**Matching a required effective electron mass within crystals of space group P2/m that contain sulfur**

The task in this entry is to find, among 9 crystals of space group P2/m that contain sulfur, one whose effective electron mass is 0.516 mₑ within 0.010 mₑ. Each candidate is calculated separately with r2SCAN+D3(BJ) in the unnamed code. Earlier calculations give the following values of band gap for the candidates.

| candidate | band gap (eV) |
|---|---|
| HfPtS4 | 1.0 |
| In4Se3S3 | 0.5 |
| BiSbSe2S | 0.3 |
| Bi4Te4SeS | 0.6 |
| As4Te4SeS | 0.7 |
| Bi4Te3S3 | 0.4 |
| Sb4Se3S3 | 0.3 |
| Al4Se3S3 | 1.0 |
| PtSnS4 | 1.2 |

For crystals of space group P2/m that contain sulfur, earlier results show that a larger effective electron mass mostly comes with a larger band gap. This guides my choice among the candidates. In4Se3S3 comes first and gives 0.268 mₑ. That is too low, so I turn to a crystal with a larger band gap: Al4Se3S3, whose band gap is 1.0 eV. It gives 0.315 mₑ. Since the result lies below the target, I choose a candidate with a larger band gap. It is PtSnS4 (1.2 eV), and the result is 0.514 mₑ. With this result the crystal matches the target, and I stop.